Calculations with r2SCAN in VASP 6.6.1 are used to find the biaxial strain in the (001) plane that brings the in-plane stress of AlPt3 (Cu3Au type) to 5.016 GPa, within 0.500 GPa. Calculations can be done at -1.6, -0.8, +0.8 and +1.6 % and at no other setting.

The first run, at +0.8 %, gives 2.613 GPa. It is known that more stretching needs more tensile stress. With the current value too low, the search continues at +1.6 %, which yields 4.792 GPa. This is within the tolerance, and the search ends.